## Setting the minimum direct gap of MgI2 (CdI2 type) by adjusting the biaxial strain in the (0001) plane

The task is to find the biaxial strain in the (0001) plane at which MgI2 (CdI2 type) has a minimum direct gap of 3.576 eV, to within 0.020 eV. The minimum direct gap is calculated with PBE+D3(BJ) in VASP. Keep in mind that the crystal can be computed at -1.2, 0, +1.2 and +2.4 % only.

At -1.2 %, the first calculation gives 3.834 eV. Next comes 0 %, which gives 3.756 eV. It is chosen because the first run, made at the extreme setting, gave a value that was too high, so only settings on the opposite side are left to try.

A linear estimate based on the last two runs gives about +2.8 %. Running at the nearest setting, +2.4 %, yields 3.399 eV. The linear estimate from the last two runs is about +1.2 %. The closest setting we can use is +1.2 %, and there the result is 3.577 eV. This meets the target of 3.576 eV within the tolerance, and the search ends.